This search asks which of 11 crystals that contain arsenic reaches a band gap of 0.202 eV, within 0.040 eV. The band gap is computed for a single candidate at each step, with PBEsol+D3(BJ) in VASP 6.6.1.

Below, each candidate is listed with its mean atomic mass, which we already know.

```json
[
  {"candidate": "Sr3BiAs", "structure": "Pm-3m", "mean atomic mass (u)": 109.4},
  {"candidate": "AlBSbAs", "structure": "Pmm2", "mean atomic mass (u)": 58.6},
  {"candidate": "GaAlAs2", "structure": "P3m1", "mean atomic mass (u)": 61.6},
  {"candidate": "Al4As3P", "structure": "P-43m", "mean atomic mass (u)": 45.5},
  {"candidate": "Al2AsP", "structure": "P-4m2", "mean atomic mass (u)": 40.0},
  {"candidate": "GaAs", "structure": "zinc blende", "mean atomic mass (u)": 72.3},
  {"candidate": "AlIn3As4", "structure": "P-43m", "mean atomic mass (u)": 83.9},
  {"candidate": "In4As3P", "structure": "Amm2", "mean atomic mass (u)": 89.4},
  {"candidate": "AlGa2As3", "structure": "P3m1", "mean atomic mass (u)": 65.2},
  {"candidate": "AlInSbAs", "structure": "R3m", "mean atomic mass (u)": 84.6},
  {"candidate": "Sr3SbAs", "structure": "Pm-3m", "mean atomic mass (u)": 91.9}
]
```

Earlier results give us a hint for crystals that contain arsenic. Those whose mean atomic mass is higher mostly have a band gap that is smaller, so we pick candidates with that in mind.

For AlGa2As3, the first candidate, we obtain 0.913 eV. Since the result is above the target, we pick a crystal with a higher mean atomic mass, namely Sr3SbAs (91.9 u). It gives 0.209 eV. That meets the target of 0.202 eV, and this crystal is the one we were after.